Finding a crystal with a given ionisation energy among films that contain phosphorus

Among 10 films that contain phosphorus, which one has an ionisation energy close to 5.75 eV? We accept anything within 0.10 eV. Each run is an r2SCAN+D3(BJ)-ATM calculation in the unnamed plane-wave code. Earlier calculations already give the mean nearest-neighbour distance for each candidate. The table shows them.

| candidate | crystal structure | film | mean nearest-neighbour distance (Å) |
|---|---|---|---|
| BaNaP(10-10) | P-62m | 6.8 Å | 2.991 |
| AlGa3As2P2(010) | Cm | 5.9 Å | 2.362 |
| SrCaZn4P4(010) | C2/m | 8.0 Å | 2.480 |
| Sr2ZnAsP(110) | Cmc2_1 | 16.3 Å | 2.647 |
| GaIn4P5(11-20) | R3m | 8.2 Å | 2.466 |
| Nb2AsP(010) | Pc | 9.6 Å | 2.504 |
| RuPSe(010) | P2_1/c | 11.8 Å | 2.335 |
| ZnAlPS(11-20) | R3m | 9.6 Å | 2.289 |
| AlGaInP3(11-20) | P3m1 | 9.9 Å | 2.367 |
| La5As4P(010) | Immm | 12.2 Å | 3.016 |

Among films that contain phosphorus, earlier results link the two properties. A larger mean nearest-neighbour distance mostly comes with a lower ionisation energy. That guides the next choice.

We calculate La5As4P(010) first and get 3.79 eV.

We fell short. So we pick Nb2AsP(010), which has a smaller mean nearest-neighbour distance of 2.504 Å. The result is 4.02 eV.

The value is below the target. Next comes a crystal with a smaller mean nearest-neighbour distance: ZnAlPS(11-20), at 2.289 Å. Its result is 6.07 eV.

Draw a straight line through the last two results. It puts the target at a mean nearest-neighbour distance of about 2.323 Å. Of the crystals left, RuPSe(010) comes nearest, at 2.335 Å. It gives 4.88 eV.

Here is where the search ends. The results so far, together with the rule we searched by, put the wanted crystal at a mean nearest-neighbour distance between 2.289 Å and 2.335 Å. None of the untried candidates falls in that window. The closest we got was ZnAlPS(11-20), at 6.07 eV. That took four runs in total.